### Reaching a target ionisation energy in AlGa2As2P (P3m1) through the thickness of a film with (11-20) faces

The question is at which thickness of a film with (11-20) faces the ionisation energy of AlGa2As2P (P3m1) reaches 5.167 eV, within 0.020 eV. I answered it with PBE calculations in the unnamed code. Runs are restricted to the following settings: 4, 6, 8 and 10 Å.

Starting at 8 Å, the result is 5.221 eV. That is too high, and one run does not show which way to go, so the second run is at 10 Å. It gives 5.177 eV. That result is within the tolerance of the target, which ends the search.